With r2SCAN in VASP 6.6.1, the electron affinity of 11 films with (11-20) faces is calculated in turn to find one within 0.08 eV of 3.13 eV. These calculations use structures previously relaxed with PBEsol.

Known values of band gap from earlier calculations:

```
candidate,crystal structure,film,band gap (eV)
GePb2C(11-20),R3m,4.0 Å,0.59
HfTeO(11-20),P3m1,3.5 Å,2.43
MgZnSeS(11-20),R3m,4.0 Å,3.25
MnCdTe2(11-20),P3m1,9.0 Å,1.20
ZnCd2Te2S(11-20),P3m1,8.6 Å,1.94
ZnSnN2(11-20),P3m1,5.1 Å,0.42
MgBeO2(11-20),P3m1,13.5 Å,4.03
SnPbSeS(11-20),R3m,8.4 Å,1.14
Mg3P2(11-20),P-3m1,8.3 Å,1.40
Al2AsP(11-20),R3m,5.9 Å,0.54
CoAgO2(11-20),R-3m,5.7 Å,0.51
```

For films with (11-20) faces, earlier results link a larger band gap to lower values of electron affinity in most cases, which guides the choice of candidate.

Calculated first, SnPbSeS(11-20) gives 3.46 eV. This is above the target. A candidate with a larger band gap should help, and Mg3P2(11-20) has one, at 1.40 eV. Its result is 3.11 eV. This is the crystal that was looked for, and the search ends.